We are looking for a minimum optical phonon frequency of 53.4 cm⁻¹, within 3.0 cm⁻¹, among 11 crystals that contain cadmium. The minimum optical phonon frequency is calculated for one crystal at a time, with CHGNet 0.3.0+D3(BJ) in the chgnet package. For each candidate, the mean nearest-neighbour distance is known from earlier calculations and is shown in the table.

| candidate | structure | mean nearest-neighbour distance (Å) |
|---|---|---|
| CdSnO2 | P4mm | 2.21 |
| CdS | wurtzite | 2.54 |
| ZnCdSe2 | P3m1 | 2.50 |
| CdZnS2 | P3m1 | 2.37 |
| ZnCdSeS | P3m1 | 2.41 |
| Cd2SnO4 | Pbam | 2.15 |
| Cd2SeS | P-4m2 | 2.57 |
| Mg2CdN2 | P-3m1 | 2.18 |
| Cd2TeSe | P-4m2 | 2.70 |
| CdHgS2 | P-4m2 | 2.55 |
| ZnCdTe2 | P3m1 | 2.69 |

Among crystals that contain cadmium, a larger mean nearest-neighbour distance has mostly gone with a lower minimum optical phonon frequency in earlier results, which tells us where to look.

Our first calculation is for Cd2TeSe, and it gives a minimum optical phonon frequency of 17.7 cm⁻¹.

Being below the target, the result points to a smaller mean nearest-neighbour distance. For ZnCdSeS (mean nearest-neighbour distance 2.41 Å), the calculation gave 54.4 cm⁻¹.

This crystal meets the target, and we have found it after two runs.